The question is which of 13 crystals that contain sulfur has a band gap of 2.159 eV, within 0.080 eV. It is answered by calculating the band gap of the candidates one by one, with PBE+D3(BJ) in Quantum ESPRESSO 7.5. For the relaxation of the crystal structures, which was done before these calculations, r2SCAN had been used.

Each candidate has a known mean atomic mass, and these values are listed in the following table.

| candidate | mean atomic mass (u) |
|---|---|
| MgS (rock salt) | 28 |
| AgPS3 (C2/m) | 47 |
| Ag3Bi2SbS6 (P-3m1) | 88 |
| CdHgS2 (Pmn2_1) | 94 |
| CdZnS2 (R3m) | 60 |
| Mg2SeS (P4/mmm) | 40 |
| Mg3Zn3Se5S (Cm) | 58 |
| Zn3Cd2HgS6 (P1) | 68 |
| NaBiS2 (I4_1/amd) | 74 |
| Li2BiSbS4 (Pmma) | 59 |
| Ag2SbPS6 (Cm) | 56 |
| CdZnS2 (P-4m2) | 60 |
| ZnS (P4_2/mnm) | 49 |

Earlier results for crystals that contain sulfur show that those with a higher mean atomic mass mostly have a smaller band gap. This is used to guide the choice of the next candidate.

The search is started with Ag2SbPS6. Its band gap comes out as 0.853 eV.

The value is too low. The next candidate is therefore MgS, whose mean atomic mass of 28 u is lower, and 2.800 eV is found for it.

If a straight line is drawn through the last two results, the target is expected at a mean atomic mass of about 37 u. The closest candidate left is Mg2SeS (40 u), for which 2.167 eV is obtained.

With this crystal the target is reached, so no further candidates need to be calculated.